This workflow searches for the strain along [0001] under uniaxial stress that brings the volume per atom of Ga2O3 (R-3c) to 9.579 Å³ (tolerance 0.010 Å³). Each run is an LDA calculation in SIESTA 5.4.2. The workflow supports runs at the following settings only: -2, -1, 0, +1 and +2 %.

The first run, at 0 %, gives 9.559 Å³. Because stretching a crystal usually gives it more volume and the current value is too low, the workflow selects +2 % as the next setting. It returns 9.662 Å³.

The runs at 0 % and +2 % fall on either side of the target. A run at +1 %, which lies between them, yields 9.610 Å³. The workflow reports no suitable setting. The target, 9.579 Å³, falls between the results of the adjacent settings 0 % and +1 %, and neither is within the tolerance. 0 % is the closer, giving 9.559 Å³. A linear estimate puts the crossing at about +0.4 %.